I sought the biaxial strain in the (0001) plane at which the mean nearest-neighbour distance of ZrSnO3 (R3m) comes to 2.0698 Å with a tolerance of 0.0007 Å, running PET-MAD-S 1.6+D3(BJ) calculations in UPET at several settings. The available data are limited to the settings -1, -0.5, 0, +0.5 and +1 %.

A first calculation at -1 % yields 2.0580 Å. The value so far is too low. Since stretching a crystal usually moves its atoms apart, I move to -0.5 %, which gives 2.0612 Å. A linear estimate from the last two results places the target near +0.84 %. I therefore ran at +1 %, the closest setting available, which gives 2.0717 Å. Drawing a straight line through the two most recent points, I expect the target at about +0.73 %. The nearest setting I can use is +0.5 %, giving 2.0680 Å. Since the results for +0.5 % and +1 % enclose the target of 2.0698 Å and no setting lies between these two, the search cannot go further, although neither result is within the tolerance. A linear estimate puts the target at about +0.74 %. The best available setting is +0.5 %, with 2.0680 Å.